For a set of 11 crystals of space group P3m1 that contain nitrogen, a candidate with a band gap of 2.290 eV, within 0.100 eV, was sought. The calculations were performed with VASP and G0W0@PBE, one candidate at a time. The structures used here were obtained from a preceding relaxation with LDA. Values of the mean atomic mass, available for all candidates beforehand, are collected below.

| candidate | mean atomic mass (u) |
|---|---|
| ScAlN2 | 25.0 |
| Al3GaIn2N6 | 38.7 |
| Al4GaInN6 | 31.4 |
| Ga2InN3 | 49.4 |
| Sc2InN3 | 41.1 |
| GaAl3N4 | 25.8 |
| GaB2PN2 | 25.1 |
| YScGaN3 | 40.9 |
| YScInN3 | 48.5 |
| ScAl4GaN6 | 25.6 |
| YGaBiN3 | 68.3 |

The choice of the next candidate was based on earlier results for crystals of space group P3m1 that contain nitrogen, according to which a higher mean atomic mass is mostly accompanied by a smaller band gap.

The calculation for YGaBiN3, chosen as the first candidate, yielded 0.710 eV. Since the value fell short of the target, Ga2InN3, with a lower mean atomic mass of 49.4 u, was calculated next, yielding 1.226 eV. As the value was too low, Al3GaIn2N6 was taken next because of its lower mean atomic mass of 38.7 u. A value of 3.006 eV was obtained. According to a linear estimate, the target corresponded to a mean atomic mass of about 43.0 u. The next candidate was Sc2InN3 (41.1 u), which gave 2.558 eV. A crystal with a higher mean atomic mass was required, since the result was too high. For YScInN3, with 48.5 u, the calculation yielded 1.969 eV. The search was ended without a match after five runs. From the results obtained and the rule used to guide the search, the wanted crystal would be expected to have a mean atomic mass between 41.1 u and 48.5 u, but none of the untried candidates falls within this interval. The closest value was found for Sc2InN3, at 2.558 eV.